At what biaxial strain in the (0001) plane is the strain normal to the plane of InAlN2 (R3m) equal to 0.73 %, within 0.20 %? We settle this with PBEsol calculations in VASP 6.6.1. Calculations can be done at -3, -1.5, +1.5 and +3 % and at no other settings.

The first run, at +1.5 %, gives -0.76 %.

We are too low at the moment. Recall that a crystal that is stretched in a plane usually gets thinner across it. Following that, we try -1.5 % next, which gives 0.78 %.

That meets the target, so we stop after two runs.